**Screening of crystals that contain lutetium for a specified elastic constant C11**

Which of 8 crystals that contain lutetium comes to an elastic constant C11 of 105.46 GPa, within 4.00 GPa, was determined through successive PET-MAD-S 1.6 calculations in UPET 0.3.1, one candidate per run. The candidates and their formation energy, as known from earlier calculations, are set out below.

| candidate | structure | formation energy (eV/atom) |
|---|---|---|
| LuAlGa2S6 | R3 | -1.165 |
| Lu2InN3 | P-3m1 | -1.414 |
| Lu2Mg | R32 | 0.035 |
| Lu6ZnPbC2 | P4/mmm | -0.603 |
| Lu2AlAs3 | P-6m2 | -1.031 |
| LuCuHgAs2 | P3m1 | -0.548 |
| LuAgS2 | R-3m | -1.541 |
| Lu6AuHg | Pm-3 | -0.238 |

Earlier results for crystals that contain lutetium show that those with a higher formation energy mostly have a lower elastic constant C11, and this trend guided the choice.

The initial candidate, Lu6ZnPbC2, has a calculated elastic constant C11 of 190.70 GPa. The value being too high, the search turns to Lu2Mg, which has a higher formation energy (0.035 eV/atom). Its calculated value is 59.79 GPa. A linear estimate from the two latest results places the target near a formation energy of -0.188 eV/atom. The nearest remaining crystal is Lu6AuHg (-0.238 eV/atom), which yields 135.86 GPa. The search ended without a match. Taken together, the results and the rule that guided the search place the sought crystal at a formation energy between -0.238 eV/atom and 0.035 eV/atom, yet none of the remaining candidates falls within that interval. The closest value obtained was that of Lu6AuHg, at 135.86 GPa.